Pb2TeSe (R-3m): dependence of the mean nearest-neighbour distance on biaxial strain in the (0001) plane

Target: a mean nearest-neighbour distance of 3.1655 Å (tolerance 0.0010 Å) for Pb2TeSe (R-3m), adjusted through the biaxial strain in the (0001) plane. Method: PBE, GPAW. Within this data set, the setting takes the values -1, -0.5, 0, +0.5 and +1 % only.

Starting at 0 %, the calculation gives 3.1570 Å.

The result is too low. The side of the next step is fixed by the fact that stretching a crystal usually moves its atoms apart, and the run at +0.5 % gave 3.1624 Å.

A straight line through the last two runs reaches the target at about +0.79 %. The nearest available setting is +1 %, which gives 3.1679 Å.

The results at the neighbouring settings +0.5 % and +1 % enclose the target of 3.1655 Å, and both miss it by more than the tolerance. The closest value, 3.1679 Å, belongs to +1 %. Linear interpolation places the target near +0.78 %.